### Which of the crystals of 5 elements has the wanted longitudinal speed of sound

Problem: find a crystal among 14 crystals of 5 elements with a longitudinal speed of sound of 4.474 km/s, within 0.100 km/s. Method: calculate the longitudinal speed of sound with HSE06 in the unnamed plane-wave code, candidate by candidate.

For each candidate the volume per atom is already known from earlier calculations:

```json
[
  {"candidate": "Ga2CuAgTe2Se2 (C2)", "volume per atom (Å³)": 26.366},
  {"candidate": "ZnGa2CdCu2S6 (P1)", "volume per atom (Å³)": 20.146},
  {"candidate": "Ga4Cu2P2Se3S (C2)", "volume per atom (Å³)": 21.000},
  {"candidate": "Ga2CuAgTe3Se (P1)", "volume per atom (Å³)": 27.763},
  {"candidate": "Ga4Cu2P2SeS3 (C2)", "volume per atom (Å³)": 19.959},
  {"candidate": "BaSrZrPdO6 (F-43m)", "volume per atom (Å³)": 13.206},
  {"candidate": "BaSr2CaSb2O (I4mm)", "volume per atom (Å³)": 31.259},
  {"candidate": "AlB2SbAsP (Cm)", "volume per atom (Å³)": 17.366},
  {"candidate": "BaCaAlRuO6 (F-43m)", "volume per atom (Å³)": 11.512},
  {"candidate": "Ba2SrCaLi4Bi4 (C2/m)", "volume per atom (Å³)": 30.246},
  {"candidate": "NaCdAgSiS4 (I-4)", "volume per atom (Å³)": 23.331},
  {"candidate": "CaMgGaAgSe4 (I-4)", "volume per atom (Å³)": 27.882},
  {"candidate": "LiCdAgSiS4 (I-4)", "volume per atom (Å³)": 21.475},
  {"candidate": "MgCu2SiSe2S2 (Fmm2)", "volume per atom (Å³)": 20.491}
]
```

For crystals of 5 elements, earlier results show that volume per atom and longitudinal speed of sound mostly move in opposite directions: a larger volume per atom usually means a lower longitudinal speed of sound. The choice follows from this.

For the first candidate, Ga4Cu2P2Se3S, the calculation gives 5.085 km/s.

Too high. A larger volume per atom should help, so the next candidate is NaCdAgSiS4, with a volume per atom of 23.331 Å³. It gives 4.476 km/s.

The search is therefore complete after two runs, and this crystal is the answer.